# Search among crystals of space group Pmm2 for a target formation energy

Which of 9 crystals of space group Pmm2 has a formation energy of −0.2745 eV/atom, within 0.0600 eV/atom? Candidates are run in turn with LDA in Quantum ESPRESSO 7.5. Earlier calculations give the following values of mean nearest-neighbour distance for the candidates.

\begin{tabular}{lr}
\hline
candidate & mean nearest-neighbour distance (Å) \\
\hline
ZrTiMo2N4 & 2.13 \\
AlGa3SbP3 & 2.38 \\
Ga3InSbP3 & 2.41 \\
Ag3Sb & 2.86 \\
ZrHfPb2O6 & 2.12 \\
La2ScHf & 3.21 \\
RuWN2 & 2.10 \\
SiGeSn2 & 2.53 \\
CrMoN2 & 2.06 \\
\hline
\end{tabular}

Guiding rule, from earlier results for crystals of space group Pmm2: the mean nearest-neighbour distance and the formation energy mostly rise together, so a larger mean nearest-neighbour distance points to a higher formation energy.

Starting with ZrTiMo2N4, the calculated formation energy is −1.3275 eV/atom. Since the result is below target, SiGeSn2 is chosen for its larger mean nearest-neighbour distance of 2.53 Å. It gives 0.1076 eV/atom. A straight line through the two latest points meets the target near a mean nearest-neighbour distance of 2.42 Å, so Ga3InSbP3 (2.41 Å) is chosen. Result: −0.2392 eV/atom. The search ends here with this crystal. Total: three runs.